### Search over biaxial strain in the (0001) plane for a target in-plane stress in AlGaIn2N4 (P3m1)

At which biaxial strain in the (0001) plane does the in-plane stress of AlGaIn2N4 (P3m1) come to -1.91 GPa, to within 0.40 GPa? Calculations with MACE-MPA-0 in MACE are used to answer this. Calculations are available only at the following settings: -1.6, -0.8, +0.8 and +1.6 %.

Starting at +0.8 %, the value obtained is 1.89 GPa. So far the result is too high. It is known that more stretching needs more tensile stress. The search therefore moves to -0.8 %, which yields -2.14 GPa. This value meets the target of -1.91 GPa within the tolerance, which concludes the search.